## Finding the strain along [001] under uniaxial stress that gives VCr2As2I2 (C2/m) a chosen volume per atom

Wanted is the strain along [001] under uniaxial stress at which the volume per atom of VCr2As2I2 (C2/m) comes to 22.597 Å³, give or take 0.020 Å³. The answer comes from calculations with PBEsol in the unnamed plane-wave code. The available settings are limited to 0, +0.8, +1.6 and +2.4 %.

At 0 %, the first calculation gives 22.387 Å³. So far the value is too low. It is known that stretching a crystal usually gives it more volume. This points to +0.8 % as the next setting. The result is 22.494 Å³.

The linear estimate from the last two runs is about +1.57 %. The next run uses the nearest available setting, +1.6 %, and gives 22.604 Å³. This matches the target of 22.597 Å³ within the tolerance. The search stops here.